For 14 crystals that contain chromium, the question is which one has a formation energy of -1.14 eV/atom, give or take 0.08 eV/atom. The formation energy of each candidate is calculated in turn with LDA in VASP. Already available for all candidates is the mean atomic mass, given in this table.

| candidate | structure | mean atomic mass (u) |
|---|---|---|
| Mn2CrAlN | P4/mmm | 40.6 |
| MnCr2O4 | I4_1md | 31.8 |
| NbCrSiC | Pmm2 | 46.2 |
| Cr3MoO12 | I4mm | 27.7 |
| TaNbCr2Al2C2 | P3m1 | 57.0 |
| Cr2CO | R-3m | 33.0 |
| CrAlMoC | P6_3mc | 46.7 |
| Ti3Cr3C2N4 | P3m1 | 31.6 |
| CrWO6 | P4mm | 41.5 |
| Nb4CrN5 | R-3m | 49.4 |
| MnCrGe2 | Heusler | 63.0 |
| Ti4VCrC4 | C2/m | 34.2 |
| Nb2Cr2SiC3 | P3m1 | 44.2 |
| Cr2Ag6BrClO8 | P4mm | 55.3 |

Guided by earlier results for crystals that contain chromium, the search assumes that a higher mean atomic mass mostly means a higher formation energy. The first candidate is Nb4CrN5, and its formation energy comes out as -1.27 eV/atom. Too low. The search turns to Cr2Ag6BrClO8, whose mean atomic mass of 55.3 u is higher, and finds -1.09 eV/atom. With this result, the search has found its crystal.